### Looking through crystals of space group P4mm for a crystal of the right density

Among 9 crystals of space group P4mm, the goal is a density of 9.005 g/cm³, within 0.040 g/cm³. Candidates are calculated individually with PET-OMat-S using UPET 0.3.1.

As a guide, the mean atomic mass of all candidates is listed here.

\begin{tabular}{lr}
\hline
candidate & mean atomic mass (u) \\
\hline
Fe2Co3Ni3 & 58.07 \\
MnFeNi9Pd & 62.12 \\
Co2NiPtSi2Ge2 & 71.63 \\
Nb2CuRu & 87.61 \\
BaTaAl4Au4 & 121.41 \\
CoCu2Sn & 76.18 \\
Mn2Al2GaSi & 43.61 \\
AlGaCu2Rh2Ru2 & 78.97 \\
MnFe2CoNi8 & 57.93 \\
\hline
\end{tabular}

Earlier results show that, for crystals of space group P4mm, those with a higher mean atomic mass mostly have a higher density. The choice of candidates follows this. For the first calculation I took Nb2CuRu. The result is 9.254 g/cm³. The value is above the target. A crystal with a lower mean atomic mass is needed, so I took AlGaCu2Rh2Ru2 (mean atomic mass of 78.97 u), and it gives 9.793 g/cm³. AlGaCu2Rh2Ru2 does not follow the rule of thumb: its result is further from the target. So other factors besides the mean atomic mass play a role. Since the result is too high, I moved to a crystal with a lower mean atomic mass, namely MnFeNi9Pd (62.12 u), which gives 9.026 g/cm³. That is within tolerance, so this crystal is the answer to the search.